### Dependence of the mean nearest-neighbour distance of Ti2InC (P6_3/mmc) on the pressure and choice of a working point

We look for the pressure that brings the mean nearest-neighbour distance of Ti2InC (P6_3/mmc) to 2.2962 Å within 0.0020 Å, calculating with PBEsol in GPAW 26.7.0. Within this protocol, a run can be made at each of 0, 2.5, 5, 7.5 and 10 GPa, and at no setting outside this list.

We begin at 0 GPa, which yields 2.3290 Å. Because pressure usually brings the atoms closer together, a result that is too high tells us which side to search next. The protocol takes 5 GPa and obtains 2.3060 Å.

Assuming a straight-line dependence through the last two runs, the target would be met at about 7.1 GPa. At 7.5 GPa, the nearest available setting, the result is 2.2957 Å. With this the target of 2.2962 Å is met within the tolerance, and the search is complete.